At which isotropic strain does the pressure of SnTe (rock salt) come to 2.1 GPa, within 0.2 GPa? The following runs with r2SCAN in the unnamed code settle this. Runs are limited to -3, -2.5, -1.5, -1 and -0.5 %, and no other setting can be chosen.

At -0.5 %, the first calculation gives 0.7 GPa. So far the result is too low, and compressing the lattice raises the pressure. The search therefore moves to -1 %, on the side that corrects this, and obtains 1.4 GPa.

A linear estimate based on the last two runs points to about -1.50 %. At -1.5 %, the closest setting available, we obtain 2.2 GPa. That is close enough to 2.1 GPa to fall within the tolerance, and the search stops after three runs.